# Worked exercise: screening crystals that contain niobium for a given formation energy

Out of 12 crystals that contain niobium, the aim was to find one with a formation energy of −0.492 eV/atom, allowing 0.100 eV/atom. Candidates were calculated one after another with LDA in SIESTA 5.4.2. From earlier calculations, the mean nearest-neighbour distance was available for all candidates, as shown here.

| candidate | mean nearest-neighbour distance (Å) |
|---|---|
| NbW2MoSi8 (P2/m) | 2.600 |
| NbZn3 (Cu3Au type) | 2.699 |
| ZrHfTiNbO8 (P2) | 1.980 |
| TaNbO5 (Pmn2_1) | 1.886 |
| TaNb2CN2 (Immm) | 2.170 |
| Sr2NbAlO6 (Fm-3m) | 2.065 |
| Ta2NbMoS8 (P-6m2) | 2.433 |
| NbSnSeS3 (P3m1) | 2.539 |
| NbGa2 (P6/mmm) | 2.611 |
| Nb3Ru (Fm-3m) | 2.751 |
| NbAlO4 (C2/m) | 1.850 |
| HfTiNbWO8 (Pm) | 1.974 |

Among crystals that contain niobium, earlier results showed that the formation energy was mostly higher where the mean nearest-neighbour distance was larger. The search followed this trend. We began with Nb3Ru and obtained −0.212 eV/atom. Since the last result was too high, a candidate with a smaller mean nearest-neighbour distance was taken. For NbGa2 (2.611 Å), −0.159 eV/atom was obtained. Against expectation, NbGa2 took the result further from the target. This showed that more than mean nearest-neighbour distance was involved, and the search continued. Being too high, the result led to the choice of NbSnSeS3, a crystal with a smaller mean nearest-neighbour distance of 2.539 Å, which yielded −0.857 eV/atom. Treating the last two results as lying on a straight line suggested a mean nearest-neighbour distance of about 2.577 Å, so NbW2MoSi8, with 2.600 Å, was calculated next, yielding −0.506 eV/atom. The value was close enough to −0.492 eV/atom, and the search stopped with this crystal.